Target maximum zone-centre phonon frequency without LO shift of YGa2 (P6/mmm): scan in strain along [0001] under uniaxial stress

Target: maximum zone-centre phonon frequency without LO shift of YGa2 (P6/mmm) equal to 273 cm⁻¹ (tolerance 1 cm⁻¹). Varied: strain along [0001] under uniaxial stress. Method: PBEsol, GPAW. The data set contains runs at -3, -1.5, 0, +1.5 and +3 % and at no other settings.

Run 1: 0 %, result 276 cm⁻¹. The result is too high. A second point at -3 % is needed to establish the direction. It gives 267 cm⁻¹. A linear estimate based on the last two runs gives -1.0 %. The closest available setting is -1.5 %. It yields 272 cm⁻¹. This value meets the target within the tolerance, and the search is finished after three runs.